Search among 15 films with (11-20) faces for an ionisation energy of 5.06 eV, tolerance 0.10 eV. Method: LDA in VASP 6.6.1, one candidate per run. From earlier calculations, the band gap of every candidate is known. It is listed below.

| candidate | crystal structure | film | band gap (eV) |
|---|---|---|---|
| GeSn2C(11-20) | R3m | 5.8 Å | 0.2 |
| Ba2PCl(11-20) | R-3m | 4.6 Å | 1.2 |
| MgZn2O3(11-20) | P3m1 | 6.4 Å | 1.8 |
| GaInSbAs(11-20) | P3m1 | 4.2 Å | 1.3 |
| SnC(11-20) | wurtzite | 7.1 Å, H-capped | 2.6 |
| GaAl3As4(11-20) | R3m | 8.0 Å | 1.0 |
| ZnTe(11-20) | wurtzite | 6.4 Å | 1.8 |
| SrHfN2(11-20) | R-3m | 9.9 Å | 0.7 |
| InCuPI(11-20) | R3m | 10.3 Å | 0.9 |
| GaInBiAs(11-20) | P3m1 | 6.5 Å | 0.4 |
| HgZnTe2(11-20) | R3m | 8.8 Å | 1.1 |
| InAlN2(11-20) | P3m1 | 6.6 Å | 1.2 |
| Si3Ge3Sn2C2(11-20) | R3m | 3.7 Å | 0.2 |
| Al2Ga3As2P3(11-20) | R3m | 7.8 Å | 1.0 |
| AlInO3(11-20) | R3c | 5.1 Å | 1.7 |

In earlier results for films with (11-20) faces, band gap and ionisation energy mostly rise together. A larger band gap points to a higher ionisation energy. The next candidate is picked on that basis.

We start with HgZnTe2(11-20). Result: 5.22 eV.

The result is above target. We move to a smaller band gap and pick GaAl3As4(11-20) (1.0 eV). Result: 5.45 eV.

For GaAl3As4(11-20) the result moved away from the target. The band gap is a rough guide only. We continue. Since the value is too high, we look for a smaller band gap. SrHfN2(11-20) has 0.7 eV, and its result is 2.89 eV.

The result is below target. We move to a larger band gap and pick InCuPI(11-20) (0.9 eV). Result: 5.11 eV.

The target was 5.06 eV. This crystal meets it, so the search stops.